Calculations with PBE in VASP were used to find at which biaxial strain in the (001) plane the static permittivity of MgGa4CdO8 (F-43m) came to 11.7, within 0.1. Calculations could be carried out only at -2, -1, 0, +1 and +2 %.

A first calculation at −1 % yielded 11.3. The result was too low, and by itself it could not show the direction to take. A run at 0 % followed and gave 11.4.

A straight line through the last two runs reached the target at about +3.0 %. The nearest available setting, +2 %, gave 12.1. From the last two runs, a linear estimate placed the target at roughly +0.9 %. The nearest setting available was +1 %, which gave 11.7. This met the tolerance, and the search stopped after four runs.